I looked for the biaxial strain in its plane at which WMoTe4 (single layer) has a film height of 3.670 Å, allowing 0.004 Å either way, using PET-OMat-S in UPET 0.3.1. Runs are possible only at the following settings: -1.6, -0.8, 0, +0.8 and +1.6 %.

I began at 0 %, which gave 3.627 Å. The result is too low, but a single run cannot indicate the direction. A second run at -1.6 % gave 3.670 Å. As this is within the tolerance, no further runs were needed. The search took two runs in total.